I want the pressure at which AlB5P6 (Amm2) has a volume per atom of 14.18 Å³, to within 0.10 Å³. The runs are PBE+D3(BJ) calculations in GPAW 26.7.0. The settings available to me are 0, 1.5, 3 and 6 GPa, and no others.

First run at 0 GPa: 16.29 Å³.

Pressure lowers the volume per atom. With the current value too high, that points me to 3 GPa, and the run there gives 15.04 Å³.

The linear estimate from the last two runs is about 5.1 GPa. Nearest setting available: 6 GPa. Result: 14.21 Å³.

The run at 6 GPa gives 14.21 Å³, which meets the target. I stop here after three runs.

For reference, here are all the runs, in the order I ran them.

<table>
<tr><th>pressure (GPa)</th><th>volume per atom (Å³)</th></tr>
<tr><td>0</td><td>16.29</td></tr>
<tr><td>3</td><td>15.04</td></tr>
<tr><td>6</td><td>14.21</td></tr>
</table>